I looked for a crystal among 9 crystals of space group Pmm2 that contain silicon with a maximum zone-centre phonon frequency without LO shift of 405.0 cm⁻¹, give or take 2.0 cm⁻¹. Each candidate was calculated in turn with LDA in VASP 6.6.1. I collected the mean nearest-neighbour distance of the candidates from earlier calculations in this table:

\begin{tabular}{lr}
\hline
candidate & mean nearest-neighbour distance (Å) \\
\hline
Si3Ge4Sn & 2.4172 \\
TiMoSi2 & 2.5848 \\
HfMoSi2 & 2.6177 \\
TiWSi2 & 2.5878 \\
SiGe & 2.3689 \\
TiTaSi2 & 2.6343 \\
ZrMoSi2 & 2.6171 \\
Si2GeSn & 2.4334 \\
TiVSi2 & 2.5552 \\
\hline
\end{tabular}

I chose the next candidate using a trend from earlier results for crystals of space group Pmm2 that contain silicon: where the mean nearest-neighbour distance is larger, the maximum zone-centre phonon frequency without LO shift is mostly lower.

I started with Si2GeSn, which gives 451.6 cm⁻¹.

To bring the value down I chose ZrMoSi2, with a larger mean nearest-neighbour distance (2.6171 Å). It gives 405.9 cm⁻¹.

This crystal is the match, and the search is finished after two runs.